We set out to find which of 12 crystals that contain rhodium has a density of states near the Fermi level of 0.967 states/eV per atom, within 0.020 states/eV per atom, calculating the density of states near the Fermi level with WC in GPAW for one candidate at a time. Structural relaxation had already been carried out with r2SCAN before these values were calculated.

The table below gives the mean atomic mass of each candidate, which was known before the search began.

```
candidate,structure,mean atomic mass (u)
AuRh3,Cmmm,126
CrRh3,Cu3Au type,90
VRh3,P6_3/mmc,90
Al4CoPtRh2,P4/mmm,71
Al4CuRh,P4/mmm,46
LaRh2B2C,I4/mmm,63
NbRh6Mo,P-6m2,101
Rh3Si2,P-3m1,73
NiRh2Ge3,P-3m1,80
Al3NiRh2,P-3m1,58
CuRhAs,P-62m,80
MnRhAs,P-62m,78
```

Among crystals that contain rhodium, a higher mean atomic mass has generally gone together with a higher density of states near the Fermi level in earlier results, so the search was steered accordingly. A first calculation, for LaRh2B2C, yielded a density of states near the Fermi level of 0.384 states/eV per atom. This is too low, so we turned next to a crystal with a higher mean atomic mass, namely CrRh3, whose mean atomic mass is 90 u. It gave 0.978 states/eV per atom. This is the crystal that was sought, so the search ended here after two runs.